### Tuning the transverse strain of ZrMoS4 (P-6m2) by strain along [0001] under uniaxial stress

At what strain along [0001] under uniaxial stress does the transverse strain of ZrMoS4 (P-6m2) come to -0.04 %, within 0.01 %? Calculations with PBE+D3(BJ) in GPAW will settle this. We should keep in mind that runs can only be made at the following settings: -1.6, -0.8, +0.8 and +1.6 %.

A first run at +1.6 % yields -0.06 %. The value so far is too low. Since a crystal that is stretched in one direction usually shrinks across it, the next setting should lie on the side this indicates, and so we take -0.8 %, which gives 0.04 %. Treating the last two runs as lying on a straight line, the target falls at about +1.12 %. At +0.8 %, the nearest available setting, we find -0.03 %. That lies within the tolerance of the target, so the search ends here.